To find a crystal among 8 crystals of space group Amm2 that contain oxygen whose density equals 3.8 g/cm³ within 0.1 g/cm³, we calculated the density candidate by candidate using MACE-MPA-0+D3(BJ) in MACE.

The table below gives the known mean atomic mass for every candidate.

| candidate | mean atomic mass (u) |
|---|---|
| TaSbO5 | 54.67 |
| Mg2ZnCdO4 | 36.30 |
| ZrTiPb2O6 | 64.95 |
| Li4TeSeO8 | 25.88 |
| KScSn2O6 | 41.75 |
| KHf2BiO6 | 70.11 |
| RbScHf2O6 | 58.34 |
| BaHf2SnO6 | 70.90 |

For crystals of space group Amm2 that contain oxygen, a higher mean atomic mass has mostly been found alongside a higher density in earlier results, which informed the order in which candidates were examined.

The initial calculation, for TaSbO5, gives 6.5 g/cm³. The value exceeds the target, and we therefore selected Li4TeSeO8, whose mean atomic mass of 25.88 u is lower. Its calculation gives 3.8 g/cm³. With agreement within the tolerance, this crystal is the one sought, found after two runs.